To find the thickness of a film with (010) faces that brings the surface energy of WMoSi4 (Cmmm) to 2.399 J/m² (within 0.001 J/m²), I ran a series of PBE calculations with GPAW 26.7.0. Only the following settings are available for the runs: 3.9, 7.9, 11.8 and 15.7 Å.

A first calculation at 11.8 Å comes out at 2.396 J/m². Too low, but a single run doesn't show the trend. A second run at 7.9 Å gives 2.333 J/m². Wrong direction. Trying the other side, at 15.7 Å, gives 2.399 J/m². That meets the target within the tolerance, and the search ends here.